# A crystal with a target maximum zone-centre phonon frequency without LO shift among crystals of the CsCl type

Which of 9 crystals of the CsCl type has a maximum zone-centre phonon frequency without LO shift of 75.1 cm⁻¹, within 9.0 cm⁻¹? I worked through them one at a time with LAK calculations in VASP 6.6.1.

The table below lists the volume per atom of every candidate, as known from earlier calculations.

| candidate | volume per atom (Å³) |
|---|---|
| TaRu | 16.3 |
| AlNi | 12.1 |
| CsI | 49.4 |
| CsCl | 35.3 |
| OsSi | 12.8 |
| AlIr | 13.5 |
| RuSi | 12.6 |
| AlPt | 14.6 |
| InPd | 18.8 |

I chose the next candidate using a trend from earlier results: for crystals of the CsCl type, a larger volume per atom mostly means a lower maximum zone-centre phonon frequency without LO shift.

I started with RuSi, which gives 239.8 cm⁻¹.

Since the value is too high, the next choice is CsCl, whose volume per atom is larger at 35.3 Å³. The result is 101.0 cm⁻¹.

This is too high, so a crystal with a larger volume per atom is next: CsI, with 49.4 Å³. It gives 61.1 cm⁻¹.

So the search ends without a result this time. Given what I've computed and the rule I followed, a volume per atom between 35.3 Å³ and 49.4 Å³ is what I'd need, but there's no untried candidate left in that range. The value that came closest was that of CsI, 61.1 cm⁻¹, and that was after three runs.